Among 16 crystals of space group Cm, one with a minimum direct gap of 1.966 eV, within 0.100 eV, is sought. The minimum direct gap is calculated for one candidate at a time at the PBE level with ABINIT.

For each candidate, the formation energy obtained in earlier calculations is summarised in the table below.

```
candidate	formation energy (eV/atom)
Ga2B3P2N3	-0.2988
AlGa2InSe6	-0.5490
ScAl2GaN4	-1.1624
GaB5P6	-0.2787
GaAl3N4	-1.1649
ScAl4GaN6	-1.2499
InP2N3	-0.1747
AlGa2BN4	-0.6446
Si11Ge	0.0060
ZnCd3S4	-0.6801
Mg2Cd2TeSe3	-0.8596
AlGa6As5P2	-0.3892
AlGa2InS6	-0.6698
ScAlInN3	-0.9349
Zn2Al3GaO8	-2.2168
Mg3ZnS4	-1.2710
```

For crystals of space group Cm, it is known from earlier results that the minimum direct gap is mostly smaller where the formation energy is higher. This relation is applied when candidates are chosen.

1. The search begins with GaAl3N4, for which a minimum direct gap of 3.369 eV is calculated.
2. As the result is too high, AlGa6As5P2 is calculated next, its formation energy of −0.3892 eV/atom being higher. It yields 0.700 eV.
3. The target is estimated at a formation energy of about −0.7571 eV/atom by a straight line through the last two points, and ZnCd3S4, with −0.6801 eV/atom, is the closest remaining choice. It gives 1.206 eV.
4. Taking a straight line through the preceding two results, a formation energy near −1.1170 eV/atom is predicted. Among the remaining crystals, ScAl2GaN4 (−1.1624 eV/atom) is nearest and yields 3.165 eV.
5. Linear estimation based on the last two results indicates a formation energy of roughly −0.8672 eV/atom. The candidate nearest to this, Mg2Cd2TeSe3 at −0.8596 eV/atom, results in 1.018 eV.
6. A straight line through the last two results places the target at a formation energy of about −0.9933 eV/atom. Of the remaining candidates, ScAlInN3 (−0.9349 eV/atom) lies closest and gives 1.932 eV.

The target of 1.966 eV is thus met by this crystal, and no further candidates were examined.